Which of 10 films with (110) faces had an electron affinity of 3.670 eV, within 0.070 eV? To find out, we calculated the electron affinity of one candidate at a time, using PBEsol in Quantum ESPRESSO. Earlier calculations had given us the band gap for each candidate. The table below lists them.

```
candidate      crystal structure                     film  band gap (eV)
MgSiN2(110)                I-42d                   11.4 Å           2.71
ZnCd2Te3(110)             Cmc2_1                    8.8 Å           1.73
Li2GeO3(110)              Cmc2_1                    9.5 Å           3.51
Ge(110)                  diamond         10.1 Å, H-capped           0.64
Mg3Te2Se(110)                  –  12 Å, Se at the surface           0.64
GaCuSe2(110)               I-42d                    5.9 Å           0.59
InAlN2(110)               P4/mmm                    6.6 Å           0.22
Be3Te2O(110)                   –   12 Å, O at the surface           0.64
AlGaO3(110)                 C2/m                   11.6 Å           1.99
InCuSe2(110)               I-42d                    6.1 Å           0.62
```

Among films with (110) faces, a larger band gap had mostly gone together with a smaller electron affinity in earlier results. This pattern helped us decide which candidate to try.

The first candidate was Mg3Te2Se(110), and its electron affinity came out as 4.003 eV. Since the value was too high, the next candidate needed a larger band gap. We took ZnCd2Te3(110) (1.73 eV), which gave 3.666 eV. This crystal met the target of 3.670 eV within the tolerance, so we stopped.